Using the unnamed code at the PBEsol level, we calculate the density of states near the Fermi level of 8 crystals of space group P2/m that contain molybdenum one at a time until a value of 0.576 states/eV per atom, within 0.020 states/eV per atom, is found.

The candidates are listed below together with their volume per atom, as obtained in earlier calculations.

| candidate | volume per atom (Å³) |
|---|---|
| LuVMo2 | 16.530 |
| TaW2Mo | 15.993 |
| CrMoGe2S2 | 17.091 |
| CrMoC2S2 | 12.916 |
| LaVMo2 | 19.049 |
| TaNbMo2 | 16.323 |
| WMo5 | 15.396 |
| CrMoSi2S2 | 16.224 |

Among crystals of space group P2/m that contain molybdenum, previous calculations show that a larger volume per atom generally accompanies a higher density of states near the Fermi level. The selection is informed by this correlation.

1. For the first candidate, CrMoGe2S2, the calculated density of states near the Fermi level is 0.604 states/eV per atom.
2. With the value too high, a smaller volume per atom is sought, and LuVMo2 (16.530 Å³) is selected. It returns 1.010 states/eV per atom.
3. The calculation for LuVMo2 runs against the rule of thumb, moving away from the target, so the volume per atom cannot be the only guide. We continue with the remaining candidates. Since the result lies above the target, the next candidate should have a smaller volume per atom. The choice is CrMoC2S2 (12.916 Å³), giving 0.495 states/eV per atom.
4. The result is below the target, so WMo5, with a larger volume per atom of 15.396 Å³, is calculated next and gives 0.583 states/eV per atom.

As this matches the target within the tolerance, the crystal sought has been found and the search terminates.